Al3In5AsP7 (Cm): finding the biaxial strain in the (001) plane that gives the wanted in-plane stress

Here we look for a biaxial strain in the (001) plane that brings the in-plane stress of Al3In5AsP7 (Cm) to 2.511 GPa. The tolerance is 0.300 GPa. The runs use PBEsol in VASP. Keep the available settings in mind. They are -3, -1.5, +1.5 and +3 %, and nothing in between.

Our first setting is −1.5 %. It gives −1.554 GPa. With the value too low, we look to what we know: more stretching needs more tensile stress. This points to +1.5 %, which gives 1.414 GPa.

A straight line through the last two runs reaches the target at about +2.6 %. The nearest available setting is +3 %. It gives 2.700 GPa. That is within the tolerance, so the search stops here.

For reference, the table collects every run described so far. They appear in the order they were made.

| strain (%) | in-plane stress (GPa) |
|---|---|
| −1.5 | −1.554 |
| 1.5 | 1.414 |
| 3 | 2.700 |